### Adjusting share of La replaced by Y to reach a target band gap in LaAlO3 (cubic perovskite)

Target for this search: a band gap of 2.99 eV for LaAlO3 (cubic perovskite), within 0.03 eV, set by choosing the share of La replaced by Y. The runs are done with PBE in SIESTA. At present, the calculations can be carried out at 0, 25, 50, 75 and 100 % only.

A first run at 50 % comes out at 3.12 eV.

Since the value is too high and a single run gives no direction, 75 % is tried next, with a result of 2.99 eV. That is close enough to 2.99 eV, and the search stops after two runs.